Calculations with PET-OMAD-S+D3(BJ) in UPET 0.3.1 are used to identify, among 14 crystals that contain nitrogen, a crystal with an elastic constant C11 of 276 GPa, within 10 GPa. Candidates are taken one at a time.

Values of formation energy from earlier calculations are available for all candidates and are given below.

\begin{tabular}{lrr}
\hline
candidate & structure & formation energy (eV/atom) \\
\hline
Y2Al3In3N8 & R-3m & -0.884 \\
YAl2InN4 & R3m & -1.042 \\
Zn2NCl & R3m & -0.343 \\
Y2Sc2AlN5 & R3m & -1.877 \\
MgSnN2 & I-42d & -0.537 \\
ScGa5N6 & P3m1 & -0.843 \\
Zn2BrN & P3m1 & -0.266 \\
Sn3N4 & P6\_3/m & 0.125 \\
Mg4Si3SnN8 & P3m1 & -0.897 \\
Sc6AlN7 & R-3m & -2.104 \\
Sc3In2N5 & R-3m & -1.304 \\
Al2GaIn2N5 & R3m & -0.685 \\
YSc2N3 & P-3m1 & -2.116 \\
Sc5In3N8 & P3m1 & -1.244 \\
\hline
\end{tabular}

The choice was guided by a trend found in earlier results for crystals that contain nitrogen: where the formation energy is higher, the elastic constant C11 is mostly lower. The first calculation, for Sc6AlN7, yields an elastic constant C11 of 457 GPa. To lower the result, a candidate with a higher formation energy is selected: YAl2InN4 (−1.042 eV/atom), giving 395 GPa. Since the result is too high, Zn2BrN is chosen next for its higher formation energy of −0.266 eV/atom. Its calculated value is 140 GPa. A linear estimate based on the two most recent results suggests a formation energy near −0.680 eV/atom. Calculated next is Al2GaIn2N5, the nearest remaining at −0.685 eV/atom, giving 284 GPa. Its value lies within the tolerance, and it is thus the crystal sought.